The question is which of 11 crystals of four elements has a band gap within 0.10 eV of 5.47 eV. Calculations with r2SCAN0 in VASP are made for one candidate after another. The crystal structures had been relaxed with PBEsol before these calculations. The candidates and their known mean atomic masses are listed below.

```
candidate          mean atomic mass (u)
MgCdGe2O6 (R3)                     37.8
ScInCu2O4 (C2/m)                   43.9
AlInAsP (Pmm2)                     61.9
Al6Sb2AsP3 (Pm)                    47.8
Na2ZnSnO4 (P1)                     36.8
Hf2ZnGeO6 (R3)                     59.1
Li2TaNbO6 (Amm2)                   38.4
BaSrTi2O6 (Fm-3m)                  41.7
VTl3Se2S2 (Fmm2)                  110.8
Ti2ZnNiO6 (R3)                     31.6
Sc2AlGaSe6 (R3)                    66.0
```

Within crystals of four elements, earlier results show a trend. Those whose mean atomic mass is higher mostly have a band gap that is smaller. This trend guides which candidate is taken next.

1. The search starts with Sc2AlGaSe6, which gives 2.66 eV.
2. A result that is too low calls for a lower mean atomic mass. The candidate Ti2ZnNiO6 has 31.6 u. It yields 5.50 eV.

This crystal is therefore the one that was sought.